The biaxial strain in the (110) plane is varied until the volume per atom of TiCo2Ir (P4/mmm) comes to 12.177 Å³, within 0.020 Å³. The runs use PBEsol in CP2K. The search is limited to the settings -1, -0.5, 0, +0.5 and +1 %, since runs are possible there and nowhere else.

A first run at 0 % gives 12.091 Å³. So far the result is too low. It is known that stretching a crystal usually gives it more volume. This points to +1 % as the next setting, which gives 12.257 Å³. A straight line through the last two runs reaches the target at about +0.52 %. The nearest available setting is +0.5 %, which gives 12.173 Å³. That lies within the tolerance around the target of 12.177 Å³. The search stops here.